The question addressed here is what biaxial strain in the (100) plane gives Sr2CuWO6 (I4/m) a volume per atom of 12.18 Å³, allowing a deviation of 0.02 Å³. It is answered by calculations with PBEsol in CP2K 2026.2. Results can be obtained at -1.5, -0.75, 0, +0.75 and +1.5 %, but not at intermediate or further settings.

The value obtained at +1.5 %, the starting point, is 12.63 Å³. So far the value is too high. It is known that stretching a crystal usually gives it more volume. The search therefore continues with +0.75 %, and the result is 12.51 Å³. From a linear estimate based on the last two runs, about -1.31 % is expected to give the target. The calculation is therefore run at -1.5 % and returns 12.17 Å³. As this lies within the tolerance around the target value, 12.18 Å³, the search stops here after three runs.